We search 14 crystals of three elements for one with a net spin moment per atom of 1.4 μB within 0.1 μB, calculating the net spin moment per atom with PBEsol in Quantum ESPRESSO for one candidate at a time.

For each candidate, the mean nearest-neighbour distance is known from earlier calculations and appears in the table below.

| candidate | mean nearest-neighbour distance (Å) |
|---|---|
| AlNiF5 (Immm) | 1.81 |
| RuGe3O8 (Immm) | 1.90 |
| NbCrSe4 (Cmmm) | 2.46 |
| MnCdSe2 (R3m) | 2.54 |
| FeCoPt2 (I-4m2) | 2.64 |
| CsMoF3 (cubic perovskite) | 2.41 |
| MnPdSi (P-62m) | 2.40 |
| MnPtGe (P4_2/mmc) | 2.57 |
| NbVS4 (P2/m) | 2.34 |
| Cr2CdSe4 (spinel) | 2.53 |
| Li2MnO3 (C2/m) | 1.93 |
| K3MoF6 (Fm-3m) | 2.31 |
| FeCuH4 (Cmmm) | 1.66 |
| Co2NiAg (R3m) | 2.45 |

Among crystals of three elements, a larger mean nearest-neighbour distance mostly goes with a larger net spin moment per atom in earlier results. We use this trend to choose the next candidate. A first calculation for Li2MnO3 gives 0.5 μB. The value falls short of the target, and we choose MnPtGe, whose mean nearest-neighbour distance is larger at 2.57 Å. It gives 1.4 μB. This crystal meets the requirement, and no further candidates need checking.